Which of 14 crystals that contain fluorine has a Debye temperature of 216.15 K, within 10.00 K? Candidates are calculated one by one with PBEsol in VASP. Known mean atomic mass for each candidate:

\begin{tabular}{lrr}
\hline
candidate & structure & mean atomic mass (u) \\
\hline
Rb3KF4 & Pm-3m & 46.44 \\
Ba2BrClF2 & P2\_1/m & 71.34 \\
RbNa3F4 & Pm-3m & 28.80 \\
Rb4BrF3 & Pm-3m & 59.85 \\
RbKAlAgF6 & F-43m & 37.34 \\
NbSF2 & P4/mmm & 40.74 \\
LuTeF & R-3m & 107.19 \\
NbSeF2 & P4/mmm & 52.47 \\
K4IF3 & Pm-3m & 42.54 \\
ZnCdF4 & Cmmm & 42.30 \\
BaCd3F8 & Pm-3m & 52.21 \\
KSrCO3F & P-6m2 & 29.39 \\
SnNF & half-Heusler & 50.57 \\
Li3HF2 & C2/c & 9.97 \\
\hline
\end{tabular}

For crystals that contain fluorine, a higher mean atomic mass has mostly gone with a lower Debye temperature in earlier results. That trend steers the selection.

Run 1, Ba2BrClF2: 230.62 K.

This is too high, so a crystal with a higher mean atomic mass comes next: LuTeF, whose mean atomic mass is 107.19 u. It gives 220.20 K.

That matches the target of 216.15 K, so this crystal is the answer. Search closed after two runs.